**A target density among crystals that contain iridium**

We have 12 crystals that contain iridium and want the one whose density is 19.1 g/cm³, give or take 0.3 g/cm³. Using PBEsol in GPAW 26.7.0, we compute the density candidate by candidate.

Each candidate's mean atomic mass is known in advance, and the table lists it.

\begin{tabular}{lrr}
\hline
candidate & structure & mean atomic mass (u) \\
\hline
PdPtIrSi3 & P4mm & 96 \\
LaIrGe3 & I4mm & 110 \\
Ti2Al3IrRu4 & P4mm & 77 \\
CoPtIr2Si4 & Pm & 94 \\
NbIr2MoSi2 & Pmc2\_1 & 105 \\
NiIr2 & Immm & 148 \\
IrRuGePb & P4mm & 143 \\
Al4Co2NiIr & Pmmm & 60 \\
LiIrS2 & P-3m1 & 66 \\
ScIrSi3 & I4mm & 64 \\
Al3CuPtIr & Pmmm & 89 \\
NiIrRu2 & P-6m2 & 113 \\
\hline
\end{tabular}

For crystals that contain iridium, earlier results suggest a simple rule: a higher mean atomic mass mostly means a higher density. We follow it here. Our first calculation, for ScIrSi3, gives 6.6 g/cm³. That is too low, so next we take a crystal with a higher mean atomic mass: NiIr2, whose mean atomic mass is 148 u. It gives 19.0 g/cm³. Close enough to 19.1 g/cm³. This crystal is the one we were after.